### The pressure required for a target band gap in Cs2SiF6 (Fm-3m)

The aim was to find the pressure for which the band gap of Cs2SiF6 (Fm-3m) equals 7.7 eV within 0.1 eV. All runs used PBEsol in Quantum ESPRESSO. Calculations are available only at the following settings: 0, 2.5, 5 and 10 GPa.

An initial calculation at 0 GPa yields 7.2 eV.

The first run used the extreme setting and returned a value that was too low. This left settings on a single side of it, of which 2.5 GPa was tried next. The result was 7.7 eV.

The result is within the tolerance, so no further runs were required.